For 9 crystals that contain selenium, the maximum zone-centre phonon frequency without LO shift is computed one by one with SevenNet-0+D3(BJ) using SevenNet, until a value of 298 cm⁻¹ within 4 cm⁻¹ is found. Known values of the mean atomic mass are given for all candidates in the following table.

```
candidate	structure	mean atomic mass (u)
GaInTeSe	R3m	97.78
GaInSeS	P-6m2	73.89
In2SeS	P-3m1	85.17
Ga8Se5S3	P3m1	65.55
W4Te3Se5	P3m1	126.08
ZrTiSe2S2	P3m1	60.19
ZrHf2Se6	P-3m1	102.45
Sr2NiSeO6	I4/m	40.89
AlAuSe2	Pmn2_1	95.47
```

Among crystals that contain selenium, those with a higher mean atomic mass have mostly been found to have a lower maximum zone-centre phonon frequency without LO shift. The choice is guided accordingly. The first crystal calculated is Sr2NiSeO6, with a maximum zone-centre phonon frequency without LO shift of 726 cm⁻¹. Too high a value calls for a higher mean atomic mass, and W4Te3Se5, with 126.08 u, is calculated next, yielding 297 cm⁻¹. This is the crystal that was sought, and the search ends after two runs.